The target is a density of 7.295 g/cm³, within 0.300 g/cm³, and the candidates are 9 crystals that contain chromium. Calculations with PET-OMAD-S in UPET 0.3.1 are run for one candidate after another. For all candidates, the mean atomic mass is available before the search begins. The values are as follows.

| candidate | structure | mean atomic mass (u) |
|---|---|---|
| Cr2MoO9 | Cmmm | 28.7 |
| CrW2O9 | Cmmm | 47.0 |
| VMn4Cr2W | R-3m | 69.8 |
| Cr3Sn | Pm-3n | 68.7 |
| CrWN2 | Pmm2 | 66.0 |
| CsLiCrO4 | F-43m | 36.5 |
| Cr3Os | Pm-3n | 86.6 |
| ZrCr2 | cubic Laves | 65.1 |
| NaLi3Cr2O8 | C2/m | 19.7 |

The choice of candidates is guided by earlier results for crystals that contain chromium: there, a higher mean atomic mass mostly comes with a higher density.

1. The first crystal to be calculated is Cr2MoO9, and the result is 3.583 g/cm³.
2. The last result falls short of the target, so CrW2O9 is calculated next, with a higher mean atomic mass of 47.0 u. It gives 5.473 g/cm³.
3. From the last two points, a straight line predicts a mean atomic mass of roughly 64.6 u. The nearest remaining crystal is ZrCr2, with 65.1 u. It yields 7.404 g/cm³.

This crystal is the one that was looked for, so the search ends here.